Which of the crystals of space group P-3m1 has the wanted minimum direct gap

The task is to pick from 15 crystals of space group P-3m1 one whose minimum direct gap is 3.254 eV, to within 0.100 eV. I run r2SCAN calculations in VASP for one candidate after another.

I start from the formation energies found in earlier calculations, listed here for each candidate.

```
candidate	formation energy (eV/atom)
Nb2Pb4O9	-2.03
Ba3HfTi2O9	-3.55
Hf2As2S	-0.94
AlIn2N3	-0.33
La2Te2S	-1.89
Sr2CaSe3	-2.35
ScAu2BiO4	-1.54
Sr3HfTi2O9	-3.57
CsRbI2	-1.85
Ca2MgO3	-3.09
SrMg2N2	-0.92
GaAu2BiO4	-0.89
Sc2AlN3	-1.90
AlAu2BiO4	-1.20
YAl2BiO6	-2.85
```

Among crystals of space group P-3m1, a higher formation energy has mostly gone with a smaller minimum direct gap in earlier results, and this guides my choice.

First I calculate Nb2Pb4O9: 2.941 eV.

Since that falls short, I pick Sr2CaSe3, with the lower formation energy of -2.35 eV/atom. Its result is 3.281 eV.

With this I have found the crystal for the target of 3.254 eV after two runs.